## Screening crystals that contain zinc for a wanted formation energy

The task is to find, among 14 crystals that contain zinc, a crystal with a formation energy of −1.49 eV/atom, to within 0.04 eV/atom, calculating one candidate at a time with PBEsol in GPAW. To start with, this is the mean nearest-neighbour distance of each candidate from earlier calculations:

| candidate | structure | mean nearest-neighbour distance (Å) |
|---|---|---|
| ZnTlPt2 | P4/mmm | 2.71 |
| ZnSiAs2 | I-42d | 2.39 |
| Zn4Ag3Pd | R-3m | 2.71 |
| Zn4Te3Se | P-4m2 | 2.56 |
| ZnCdTe2 | R-3m | 2.88 |
| Zn5PbS6 | P3m1 | 2.36 |
| ZnHg2Te2S | Imm2 | 2.61 |
| ZnCd3TeSe2S | Cm | 2.49 |
| MgZnCd2O4 | P3m1 | 2.04 |
| Zn4GeBr4 | P-43m | 2.63 |
| Mg3ZnSeS3 | Pmm2 | 2.41 |
| MnZnTe2 | R-3m | 2.77 |
| Zn4Te3S | Cc | 2.47 |
| ZnRh | CsCl type | 2.58 |

For crystals that contain zinc, earlier results show that the mean nearest-neighbour distance and the formation energy mostly rise together, with a larger mean nearest-neighbour distance going along with a higher formation energy, and that guides the search.

Our first pick is Zn4Te3S. It comes out at −0.46 eV/atom. The value lies above the target. A crystal with a smaller mean nearest-neighbour distance should help, so MgZnCd2O4 (2.04 Å) is next, giving −1.49 eV/atom. That settles it: this crystal is the one we were looking for.